To find which of 13 crystals that contain gallium has a formation energy of -1.339 eV/atom, within 0.080 eV/atom, we run PBEsol calculations in Quantum ESPRESSO on one candidate at a time.

We start from the volume per atom values of the candidates, which come from earlier calculations:

```
candidate	structure	volume per atom (Å³)
ScGaBi2O6	R-3	12.6
GaInSb2	P-4m2	31.4
AlGa2In2BAs6	Cm	22.6
ScGa3	Cu3Au type	16.6
Ga3AsN2	R3	14.6
Sc2AlGaS5O	Cm	18.2
AlGaO3	C2/m	10.1
SrGaSiH	P3m1	18.0
Al2Ga2Sb3N	P-4m2	23.6
AlGaCu2O4	P312	10.4
Al2Ga4SbAs4P	C2	23.2
ScAl2Ga3N6	P-4m2	11.5
SrGa4	I4/mmm	20.5
```

In earlier results for crystals that contain gallium, the formation energy mostly rises with the volume per atom, so a larger volume per atom points to a higher formation energy. This guides our choice.

First comes ScAl2Ga3N6: -1.043 eV/atom.

Too high. We pick a crystal with a smaller volume per atom, AlGaO3 (10.1 Å³), and get -2.482 eV/atom.

Draw a straight line through the last two results: it reaches the target at a volume per atom of about 11.2 Å³. Among those left, AlGaCu2O4 with 10.4 Å³ is nearest. Its result is -1.745 eV/atom.

After three runs, we stop. The results and the search rule point to a volume per atom between 10.4 Å³ and 11.5 Å³ for the wanted crystal. No candidate left untried has a value there. The nearest we found was -1.043 eV/atom, for ScAl2Ga3N6.